The question addressed here is which share of Nb replaced by V yields a lattice parameter b of 3.33 Å for Ta3Nb3AsP5 (Cm), within 0.01 Å. It is answered by MACE-MPA-0 calculations in MACE. Only the settings 0, 33.3, 66.7 and 100 % could be sampled in the runs.

Starting at 66.7 %, the calculation yields 3.27 Å.
With the value too low and the direction of change not yet known, a second setting, 33.3 %, is tried. This gives 3.31 Å.
The previous step went in the right direction but not far enough. The next calculation is therefore performed further on, at 0 %, and gives 3.33 Å.
Since the deviation from 3.33 Å is within the tolerance, this setting was accepted and the search was terminated after three runs.